# The volume per atom of Hg5Se4S (R3m) as a function of strain along [0001] under uniaxial stress

Our task is to find the strain along [0001] under uniaxial stress that brings the volume per atom of Hg5Se4S (R3m) to 29.16 Å³, within 0.02 Å³. Each trial is a calculation with r2SCAN, run in VASP. Not every setting can be computed. The runs are limited to -2, -1, 0, +1 and +2 %.

Our first run is at -1 %. It yields 28.86 Å³.

Here the result is too low. Since stretching a crystal usually gives it more volume, we can tell where to look rather than guess. The next run uses 0 %, and it yields 28.97 Å³.

Following the straight line through the last two runs leads to about +1.7 %. So the next run is at +2 %, which yields 29.17 Å³.

The result lies within the tolerance, so no further runs are needed.